**Searching crystals of space group P6_3/mmc for a target density**

To find which of 10 crystals of space group P6_3/mmc reaches a density of 8.294 g/cm³ within 0.300 g/cm³, the candidates are calculated one after another with ABINIT 10.8.3 at the PBE level. Each candidate's mean atomic mass, known from the outset, is collected in the table that follows.

```json
[
  {"candidate": "MoB2", "mean atomic mass (u)": 39.19},
  {"candidate": "Na2S", "mean atomic mass (u)": 26.01},
  {"candidate": "Li3N", "mean atomic mass (u)": 8.71},
  {"candidate": "TaPbS2", "mean atomic mass (u)": 113.07},
  {"candidate": "YAlO3", "mean atomic mass (u)": 32.78},
  {"candidate": "V4AlC3", "mean atomic mass (u)": 33.35},
  {"candidate": "TaC", "mean atomic mass (u)": 96.48},
  {"candidate": "PbSe", "mean atomic mass (u)": 143.09},
  {"candidate": "Li3Sb", "mean atomic mass (u)": 35.65},
  {"candidate": "BaReH9", "mean atomic mass (u)": 30.24}
]
```

The choice of candidates was guided by earlier results for crystals of space group P6_3/mmc, in which a higher mean atomic mass is mostly accompanied by a higher density.

Beginning with Li3Sb, one obtains a density of 2.994 g/cm³. Because the last value is too low, TaPbS2 is chosen next for its higher mean atomic mass of 113.07 u, yielding 8.420 g/cm³. The crystal thus satisfies the requirement, and the search concluded after two runs.